For ZnSiAs2 (R3m), we are looking for the share of Zn replaced by Ga that gives a lattice parameter a of 4.023 Å within 0.002 Å. Each run is a PBE calculation in the unnamed plane-wave code. We can carry out the calculations at 0, 7.69, 14.29 and 25 %, and at no other settings.

First up is the run at 0 %, which gives 4.003 Å. A value that is too low from the very end of the range narrows things down to one side. Our next run therefore used 14.29 %, and it returned 4.024 Å. We are now within the tolerance of the target, so no further runs are needed. In total the search took two runs. An interpolation between the runs puts the setting for exactly 4.023 Å at about 13.61 %.